The goal is the pressure that brings the density of Fe3Pt (Cu3Au type) to 12.03 g/cm³, with a tolerance of 0.03 g/cm³. The runs use PBE in VASP. The search is limited to the settings 0, 3, 6, 9 and 12 GPa.

The first run, at 9 GPa, gives 12.10 g/cm³. The value so far is too high. Since pressure raises the density, the search moves to 6 GPa, which gives 11.93 g/cm³. Both neighbouring settings, 6 GPa and 9 GPa, miss the tolerance, although their results lie on either side of the target of 12.03 g/cm³. Of the two, 9 GPa is closer, with 12.10 g/cm³. A linear estimate puts the target at about 7.8 GPa.